# Finding the strain along [001] under uniaxial stress at which LiF (rock salt) reaches a target minimum direct gap

The question here is the strain along [001] under uniaxial stress at which the minimum direct gap of LiF (rock salt) comes to 8.896 eV, within 0.004 eV. It is answered by calculations with PBE in VASP. Calculations can be done at -1, -0.5, 0, +0.5 and +1 % and at no other setting.

At 0 %, the first run gives 8.884 eV. With the value too low and the direction unknown after one run, the next run is at +0.5 %. It yields 8.856 eV.

The wrong direction was taken in the last step, so -0.5 %, on the other side, is tried next. It yields 8.897 eV. The result lies close enough to 8.896 eV, so the search stops after three runs. Interpolation between the runs places an exact value of 8.896 eV at about -0.462 %.